Among 11 crystals of three elements, one with a maximum zone-centre phonon frequency without LO shift of 719.68 cm⁻¹ is wanted. Results within 20.00 cm⁻¹ count as a match. The maximum zone-centre phonon frequency without LO shift comes from CHGNet 0.3.0 calculations in the chgnet package, done for one candidate after another.

The table below shows the known mean atomic mass of each candidate.

| candidate | mean atomic mass (u) |
|---|---|
| ZnCdTe2 (P-4m2) | 108.25 |
| SrCu2O3 (Cmmm) | 43.78 |
| LiZnP (half-Heusler) | 34.43 |
| Ga4BiAs3 (Pmm2) | 89.08 |
| In6MoO12 (R-3) | 51.41 |
| Ta3VO8 (P2/m) | 60.15 |
| Zr3WO8 (P1) | 48.79 |
| CrMoO6 (P4/mmm) | 30.49 |
| MnInNi2 (Heusler) | 71.79 |
| HfTiO2 (P321) | 64.59 |
| ZnTeO4 (P2/c) | 42.83 |

We use a trend to guide the search. For crystals of three elements, earlier results link a higher mean atomic mass to a lower maximum zone-centre phonon frequency without LO shift in most cases.

The search begins with MnInNi2. Its maximum zone-centre phonon frequency without LO shift is 138.22 cm⁻¹.

This is too low. The next choice is CrMoO6, which has a lower mean atomic mass of 30.49 u. Its result is 706.92 cm⁻¹.

With 706.92 cm⁻¹, CrMoO6 is a match. In total, two runs were made.